**Finding the biaxial strain in the (010) plane that gives MoO3 (Cmcm) a chosen volume per atom**

For MoO3 (Cmcm), the question is which biaxial strain in the (010) plane gives a volume per atom of 12.807 Å³ within 0.020 Å³. It is answered with rev-vdW-DF2 calculations, run in VASP. Only the settings 0, +1, +2 and +3 % are available for runs.

The search starts at 0 %, with a result of 12.722 Å³.

Here the value is too low, and stretching a crystal usually gives it more volume. This points to +1 % as the next setting, which yields 12.807 Å³.

This is close enough to the target to fall within the tolerance, and the search finishes with two runs.